There are 8 elemental crystals to choose from. The aim is an electron–phonon coupling constant of 0.225, within 0.010. Candidates are calculated one after the other with r2SCAN in the unnamed code.

Earlier calculations give the density of states at the Fermi level of each candidate. The table lists them.

| candidate | structure | DOS at the Fermi level (states/eV per atom) |
|---|---|---|
| W | bcc | 0.35 |
| Cu | P6_3/mmc | 0.29 |
| Ir | fcc | 0.90 |
| Pd | fcc | 2.32 |
| Mo | bcc | 0.54 |
| Ta | bcc | 1.21 |
| Au | P6_3/mmc | 0.28 |
| Cu | fcc | 0.29 |

Earlier results for elemental crystals show a pattern. Those with a higher density of states at the Fermi level mostly have a larger electron–phonon coupling constant. This guides our choice among them. The first candidate is Mo. Its electron–phonon coupling constant comes out at 0.421. This result is too high. A crystal with a lower density of states at the Fermi level is tried next. That is Au, with a density of states at the Fermi level of 0.28 states/eV per atom. It gives 0.232. The result lies within the tolerance. So this is the crystal sought.